**Which strain along [010] under uniaxial stress gives NiPtSi2 (Pmc2_1) the right volume per atom**

So, for NiPtSi2 (Pmc2_1): which strain along [010] under uniaxial stress brings its volume per atom to 13.749 Å³, to within 0.007 Å³? We'll work it out with MACE-MPA-0, using MACE. Keep in mind that the choices are -2, -1, 0, +1 and +2 %. We can't do a run at any other setting.

At 0 %, the result is 13.709 Å³. We know that stretching a crystal usually gives it more volume. With the current value too low, the sensible next step is +2 %, and that gives 13.781 Å³.

From a straight line through the last two runs, the target should be around +1.1 %. We run at +1 %, the nearest available setting, and get 13.745 Å³. This is close enough to 13.749 Å³, within the tolerance, so the search is done after three runs.